Screening films that contain nickel for a target net spin moment per atom

The question is which of 12 films that contain nickel has a net spin moment per atom of 1.253 μB, within 0.070 μB. The net spin moment per atom is calculated with r2SCAN in the unnamed plane-wave code, one candidate after the other.

Earlier calculations provide the density of states near the Fermi level for all candidates, as listed here.

```json
[
  {"candidate": "Ni2Cu7(10-10)", "crystal structure": "P-31m", "film": "3.7 Å", "DOS within 0.2 eV of the Fermi level (states/eV per atom)": 0.41},
  {"candidate": "Co3Ni2Pt(001)", "crystal structure": "I4_1/amd", "film": "21.0 Å", "DOS within 0.2 eV of the Fermi level (states/eV per atom)": 0.80},
  {"candidate": "ScMnGa2Ni4(100)", "crystal structure": "–", "film": "8 Å, Sc at the surface", "DOS within 0.2 eV of the Fermi level (states/eV per atom)": 0.55},
  {"candidate": "Mn4Ni4N(111)", "crystal structure": "–", "film": "8 Å, Ni at the surface", "DOS within 0.2 eV of the Fermi level (states/eV per atom)": 0.60},
  {"candidate": "MnGaNi2(100)", "crystal structure": "–", "film": "8 Å, Mn at the surface", "DOS within 0.2 eV of the Fermi level (states/eV per atom)": 0.56},
  {"candidate": "MnGa2Ni4W(100)", "crystal structure": "–", "film": "8 Å, W at the surface", "DOS within 0.2 eV of the Fermi level (states/eV per atom)": 0.78},
  {"candidate": "MnAl2Ni(110)", "crystal structure": "P4/mmm", "film": "4.0 Å", "DOS within 0.2 eV of the Fermi level (states/eV per atom)": 0.53},
  {"candidate": "FeNi3(311)", "crystal structure": "Cu3Au type", "film": "5.3 Å", "DOS within 0.2 eV of the Fermi level (states/eV per atom)": 0.77},
  {"candidate": "Al6Ni5Cu4Ru5(110)", "crystal structure": "–", "film": "10 Å, Cu at the surface", "DOS within 0.2 eV of the Fermi level (states/eV per atom)": 0.51},
  {"candidate": "Fe6Co5Ni(010)", "crystal structure": "Cmmm", "film": "5.9 Å", "DOS within 0.2 eV of the Fermi level (states/eV per atom)": 0.66},
  {"candidate": "FeCo8Ni3(10-10)", "crystal structure": "P-31m", "film": "3.7 Å", "DOS within 0.2 eV of the Fermi level (states/eV per atom)": 0.84},
  {"candidate": "FeNi(110)", "crystal structure": "P4/mmm", "film": "3.5 Å", "DOS within 0.2 eV of the Fermi level (states/eV per atom)": 1.03}
]
```

Earlier results for films that contain nickel show that those with a higher density of states near the Fermi level mostly have a larger net spin moment per atom. This guides the choice. First we calculate FeCo8Ni3(10-10). The net spin moment per atom is 1.778 μB. This is too high. So a crystal with a lower density of states near the Fermi level is next: Fe6Co5Ni(010), with 0.66 states/eV per atom. It gives 2.309 μB. The result for Fe6Co5Ni(010) does not follow the rule of thumb. So density of states near the Fermi level does not explain everything. The search continues. Since the value is too high, we try Ni2Cu7(10-10), which has a lower density of states near the Fermi level (0.41 states/eV per atom). Result: 0.138 μB. This is too low. So a crystal with a higher density of states near the Fermi level is next: Mn4Ni4N(111), with 0.60 states/eV per atom. It gives 1.694 μB. A linear estimate from the last two results gives a density of states near the Fermi level of about 0.55 states/eV per atom. The closest remaining candidate is ScMnGa2Ni4(100), at 0.55 states/eV per atom. The result is 0.570 μB. By a straight line through the last two points, the target lies at a density of states near the Fermi level near 0.58 states/eV per atom. We pick MnGaNi2(100), with 0.56 states/eV per atom. It gives 1.211 μB. This crystal meets the target of 1.253 μB. The search ends here.